**Choosing the biaxial strain in the (0001) plane that gives ZnBeSe2 (R3m) a target volume per atom**

The aim is to find the biaxial strain in the (0001) plane at which the volume per atom of ZnBeSe2 (R3m) reaches 19.76 Å³ within 0.02 Å³. Each run uses PBEsol in GPAW 26.7.0. Only the settings 0, +0.5, +1 and +1.5 % are available for calculation.

The first run, at 0 %, gives 19.63 Å³.

The search has so far given a value that is too low. We used the fact that stretching a crystal usually gives it more volume to choose the next setting. That setting is +1 %. The result is 19.92 Å³.

The last two runs, joined by a straight line, point to about +0.45 %. The closest available setting, +0.5 %, gives 19.77 Å³.

This result matches the target of 19.76 Å³ within the tolerance. The search ends here, after three runs.